The question here is at which pressure the volume per atom of GaB5As2N4 (P3m1) reaches 10.7 Å³, within 0.1 Å³. I answered it with rev-vdW-DF2 calculations in VASP. The set of possible settings is 0, 2, 4 and 8 GPa, and no others can be run.

I started at 0 GPa. This gives 11.4 Å³. So far the result is too high. Since pressure lowers the volume per atom, the next setting should be 4 GPa. The run with 4 GPa gives 10.6 Å³. The target of 10.7 Å³ is met within the tolerance. The search took two runs.